This search looks for the pressure at which the mean nearest-neighbour distance of AlIr (CsCl type) equals 2.580 Å, with a tolerance of 0.002 Å. The calculations are done with r2SCAN in VASP. Calculations are available only at 0, 2.5, 5 and 7.5 GPa.

At 0 GPa, the starting point, the result is 2.593 Å. The value so far is too high. Since pressure usually brings the atoms closer together, the next setting is 2.5 GPa. It gives 2.585 Å. A straight line through the last two runs reaches the target at about 4.1 GPa. The nearest available setting is 5 GPa, which gives 2.577 Å. The target of 2.580 Å falls between the results of the neighbouring settings 2.5 GPa and 5 GPa. Both results lie outside the tolerance, so no setting is found. Of the two, 5 GPa comes closest, with 2.577 Å. Interpolating linearly gives about 4.1 GPa.